The question is at which strain along [001] under uniaxial stress the density of BaCdBiF (P4/nmm) equals 7.108 g/cm³, to within 0.007 g/cm³. It is answered by PBE calculations carried out in the unnamed plane-wave code. Runs are available only at the following settings: -2, -1, 0, +1 and +2 %.

Run 1, at 0 %: 7.171 g/cm³.

The current result is too high. It is known that stretching a crystal usually lowers its density. Accordingly, +1 % is chosen next. Result: 7.138 g/cm³.

The last two results, joined by a straight line, put the target near +1.9 %. The run is made at +2 %, the closest available setting, and gives 7.104 g/cm³.

This is within the tolerance, and the search ends.